**A beginner's guide to choosing among crystals that contain lanthanum by volume per atom**

Using LDA in CP2K 2026.2, we calculate the volume per atom of one candidate at a time, looking among 10 crystals that contain lanthanum for one that gives 28.76 Å³ within 0.80 Å³.

We already have the mean atomic mass for all the candidates, as listed here.

| candidate | structure | mean atomic mass (u) |
|---|---|---|
| LaYScAlO6 | R3 | 39.6 |
| LaAl2Ge2 | P-3m1 | 67.6 |
| LaFe4P12 | Im-3 | 43.2 |
| LaYAl2O6 | R32 | 37.8 |
| LaTe3 | Cmcm | 130.4 |
| LaCuO3 | cubic perovskite | 50.1 |
| KLaTi2O6 | Amm2 | 37.0 |
| LaCd4 | I4/mmm | 117.7 |
| LaCd | CsCl type | 125.7 |
| LaSbTe4 | P-6m2 | 128.5 |

When we look at earlier results for crystals that contain lanthanum, a higher mean atomic mass tends to go with a larger volume per atom. That gives us a sensible way to choose. The first candidate is LaYAl2O6, and its volume per atom comes out as 10.19 Å³. Too low. The next candidate should have a higher mean atomic mass, so we take LaCd, at 125.7 u, and get 28.28 Å³. This lies within the tolerance, so the search ends with this crystal.